# Finding the biaxial strain in the (001) plane that gives CoNi3Si3Ge (Pm) the wanted volume per atom

I looked for the biaxial strain in the (001) plane at which CoNi3Si3Ge (Pm) has a volume per atom of 12.294 Å³, within 0.020 Å³. The runs used PBEsol in VASP. We can only run it at -1, 0, +1 and +2 %.

I began with a run at +1 %. It came out at 12.162 Å³. We are too low at this point. It is known that stretching a crystal usually gives it more volume. That points to +2 %, which gives 12.283 Å³. This lies within the tolerance of the target. The search took two runs.